A search was undertaken among 14 crystals that contain scandium for a band gap of 1.3 eV, within 0.1 eV. Candidates are treated individually, with PBE in the unnamed code.

For each candidate, the mean nearest-neighbour distance has been determined in earlier calculations. These values are as follows.

| candidate | structure | mean nearest-neighbour distance (Å) |
|---|---|---|
| ScZr2V | Pmm2 | 3.01 |
| Ba2ScSbO6 | Fm-3m | 2.21 |
| ScAs | rock salt | 2.74 |
| ScBAs2 | Cm | 2.24 |
| ScAlO3 | P4/mbm | 1.93 |
| MgSc2PbO6 | P-6m2 | 2.06 |
| Sc2V2SiGe | P4mm | 2.63 |
| ScBS3 | R-3c | 1.98 |
| YSc2Ga3N6 | Cm | 2.06 |
| ScAlIn2N4 | C2 | 2.19 |
| Sc3InN4 | Pmm2 | 2.15 |
| ScTa2NbRe2 | Cm | 2.80 |
| Sc2TaNbAgAu | Cm | 2.96 |
| ScAlIn4N6 | Cm | 2.07 |

Within crystals that contain scandium, earlier results suggest that the band gap is mostly smaller where the mean nearest-neighbour distance is larger. The candidates are chosen with this in mind. The first candidate is ScAlIn4N6, whose band gap comes out as 0.7 eV. The result lies below the target. Accordingly, ScAlO3 was selected, whose mean nearest-neighbour distance of 1.93 Å is smaller. Its calculation yielded 2.2 eV. From a linear estimate through the last two points, a mean nearest-neighbour distance of about 2.01 Å is expected to meet the target. ScBS3, with 1.98 Å, lies closest, and it gave 1.3 eV. This crystal is therefore the one sought, and the search is concluded after three runs.